# Adjustment of pressure to set the lattice parameter a of ScNbFe4 (P-6m2)

The lattice parameter a of ScNbFe4 (P-6m2) was to be brought to 4.8254 Å, within 0.0040 Å, by choice of the pressure. The runs used PBE in VASP 6.6.1. Only the settings 0, 2.5, 5 and 7.5 GPa were available for the runs.

At 2.5 GPa, the first run gave 4.8486 Å.

With the value so far too high, the search moved to the side indicated by the physics, because pressure usually shortens the lattice parameters. The run at 5 GPa gave 4.8226 Å. That met the target of 4.8254 Å within the tolerance, so the search stopped.